At which pressure does the mean nearest-neighbour distance of YGeSbS4 (I-4m2) reach 2.666 Å, within 0.002 Å? To answer this I ran calculations with PBEsol in GPAW 26.7.0. The calculations can only be carried out at 0, 1, 2 and 3 GPa, so the answer is limited to these settings.

The starting point was 2 GPa, where the result was 2.652 Å. It is known that pressure usually brings the atoms closer together. As the value was too low, the next run used 0 GPa, and the result was 2.679 Å. Drawing a straight line through the last two results, one arrives at about 1.0 GPa. The closest setting available is 1 GPa, and it gave 2.667 Å. With this result the target is met within the tolerance, after three runs.

I have collected all of these runs in the following table, in chronological order.

| pressure (GPa) | mean nearest-neighbour distance (Å) |
|---|---|
| 2 | 2.652 |
| 0 | 2.679 |
| 1 | 2.667 |